Using CP2K and optB88-vdW, we search for the shear strain between [010] and [100] at which Cd10Se9S (Cm) reaches a band gap of 0.535 eV within 0.006 eV. These values were computed on structures relaxed beforehand with PBEsol. Calculations are available only at the following settings: 0, +1.5, +3 and +4.5 %.

The first run, at 0 %, gives 0.551 eV. Our first choice was an extreme setting, and it produced a value that is too high. Only one side of the range is left to search. Running +3 % gives 0.488 eV. With the target between the values for 0 % and +3 %, we choose +1.5 % in between and find 0.520 eV. Here the search ends without success. The results for 0 % and +1.5 %, two neighbouring settings, bracket the target of 0.535 eV, and neither is close enough. We report +1.5 % as the closest, with 0.520 eV. A straight line between the two would reach the target at about +0.8 %.

For reference, all runs from this exercise are collected here in the order they were carried out.

| strain (%) | band gap (eV) |
|---|---|
| 0 | 0.551 |
| 3 | 0.488 |
| 1.5 | 0.520 |